For TiCu3O4 (P2/m), the pressure is varied until the calculated lattice parameter c equals 6.0691 Å within 0.0008 Å. All runs use MACE-MPA-0 in MACE 0.3.16. Calculations are available only at the following settings: 0, 1.5, 3 and 4.5 GPa.

An initial run is made at 4.5 GPa and gives 6.0592 Å.

At this stage the result is too low. It is known that pressure usually shortens the lattice parameters. The search therefore moves to 3 GPa, where the value is 6.0641 Å.

Using a linear estimate from the last two runs, the target lies at about 1.5 GPa. The nearest available setting, 1.5 GPa, gives 6.0693 Å.

The result is close enough to the target, and the search stops after three runs.